Finding the thickness of a film with (010) faces at which HfTiN (Cmmm) reaches a target density of states near the Fermi level

The question addressed here is which thickness of a film with (010) faces brings the density of states near the Fermi level of HfTiN (Cmmm) to 0.841 states/eV per atom, to within 0.010 states/eV per atom, and it is answered by a series of AM05 calculations with SIESTA. All calculations start from crystal structures that had been relaxed beforehand with r2SCAN. Within the present set of calculations, the setting can take only the values 3.7, 7.5, 11.2 and 14.9 Å, and values in between are not accessible.

The first run, at 7.5 Å, gives 0.930 states/eV per atom.

Since the value is too high and a single point cannot indicate which way to proceed, a second run at 11.2 Å follows. It gives 0.837 states/eV per atom.

That is close enough to the target, so the search stops at this point, having taken two runs.